## Which biaxial strain in the (001) plane gives Al2CoRu (P4/mmm) the wanted density

To find the biaxial strain in the (001) plane at which the density of Al2CoRu (P4/mmm) is 7.00 g/cm³, within 0.01 g/cm³, I ran a series of calculations with SevenNet-l3i5 in SevenNet 0.13.0. I should add that I can only run the calculations at -2.4, -1.6, -0.8 and 0 % and at nothing in between.

To begin with I tried -2.4 %, which gave 7.16 g/cm³. The value so far was too high, and since stretching a crystal usually lowers its density, the next setting had to lie on the side that corrects this. I chose -0.8 %, which gave 7.06 g/cm³. On a straight line through the previous two points the target falls at about +0.16 %. Taking the nearest setting, 0 %, gave 7.00 g/cm³. Since this lies within the tolerance, the search was complete after three runs.